Pressure and the lattice parameter c of SiO2 (rutile)

This part of the data set records a search for the pressure that brings the lattice parameter c of SiO2 (rutile) to 2.6765 Å, to within 0.0010 Å, using calculations with PBEsol in VASP 6.6.1. Because runs are possible only at 0, 4, 8 and 16 GPa, any setting outside this list lies beyond what the data set can address.

Starting at 0 GPa, the value obtained is 2.6834 Å. The result up to here was too high. Given that pressure usually shortens the lattice parameters, the appropriate next setting was 8 GPa, and it gave 2.6690 Å. According to a linear estimate based on the last two runs, the target is reached at about 3.8 GPa. The nearest available setting is 4 GPa, where the result is 2.6762 Å. As this lies within the tolerance of the target, the search ended at this point.